Picking a crystal by its formation energy: a look at crystals that contain manganese

Among 9 crystals that contain manganese, we calculate the formation energy of one candidate at a time with r2SCAN in VASP, looking for one within 0.07 eV/atom of −0.30 eV/atom. Earlier calculations already give the mean nearest-neighbour distance of each candidate, as listed below.

\begin{tabular}{lrr}
\hline
candidate & structure & mean nearest-neighbour distance (Å) \\
\hline
TiMn2Ga5 & I4/mmm & 2.6199 \\
MnH4Br2O2 & C2/m & 1.4113 \\
MnNi6Sn & P4/mmm & 2.5221 \\
Mn2ZnO4 & I4\_1/a & 1.9384 \\
MgMn6Ge5Sn & P-6m2 & 2.5764 \\
MnFePd6 & P4/mmm & 2.7245 \\
MgMnTeSe & Pmm2 & 2.6095 \\
Mn4Hg2TeSe5 & P3m1 & 2.6030 \\
CaMgMn3O8 & Cm & 1.9167 \\
\hline
\end{tabular}

Earlier results for crystals that contain manganese offer a useful guide: those with a larger mean nearest-neighbour distance mostly have a higher formation energy as well. The first candidate is CaMgMn3O8, with a formation energy of −2.45 eV/atom. That falls short of the target, which points to a larger mean nearest-neighbour distance. The choice is TiMn2Ga5, with a mean nearest-neighbour distance of 2.6199 Å, and it comes out at −0.32 eV/atom. That matches the target of −0.30 eV/atom, so this crystal is the one the search was after.